The aim here is to find the biaxial strain in the (001) plane at which Al2Cu (I4/mcm) has a c-axis product of resistivity and mean free path of 6.818 ×10⁻¹⁶ Ω m² to within 0.010 ×10⁻¹⁶ Ω m². We address this with PBEsol in the unnamed code. Runs are available at 0, +0.8, +1.6 and +2.4 % and at no other settings.

The first run, at +2.4 %, gives 6.962 ×10⁻¹⁶ Ω m². Because the first run was already at a limit of the range and came out too high, the remaining choices all fall on one side. +0.8 % was next in line and produced 6.819 ×10⁻¹⁶ Ω m². The result falls within the tolerance, so this setting is the one we keep.